The question here is at which strain along [1-100] under uniaxial stress the minimum direct gap of Zn2CdS3 (P3m1) reaches 1.346 eV, within 0.006 eV. We'll answer it with PBE calculations in GPAW. The runs are limited to -3.6, -2.4, -1.2 and 0 %, with nothing in between.

First try: 0 %, which gives 1.385 eV. Here the first run already used the outermost setting and landed too high. With only one side left to try, we take -2.4 %, and the result is 1.307 eV. If you draw a straight line through the last two points, it reaches the target near -1.2 %. So we go to -1.2 %, the closest available, and get 1.347 eV. That lands inside the tolerance around the target of 1.346 eV, so we stop.